**Finding the volume per atom that gives Pd (diamond) a target pressure**

Target: a pressure of 18.5 GPa ± 6.0 GPa for Pd (diamond). The setting varied is volume per atom, and each run is an LDA calculation in VASP 6.6.1. The available settings are limited to 13.298, 19.129, 21.281, 21.92, 22.167, 22.168 and 23.941 Å³.

The search begins at 21.281 Å³, which yields 3.9 GPa. It is known that a smaller volume means a higher pressure. As the value at this point was too low, 13.298 Å³ was chosen next and returned 166.2 GPa. The target lies between the results at 13.298 Å³ and 21.281 Å³, so 19.129 Å³, between the two, is tried next. It gives 19.0 GPa. The result falls within the tolerance, which completes the search. For exactly 18.5 GPa, interpolation between runs gives a setting of about 19.2003 Å³.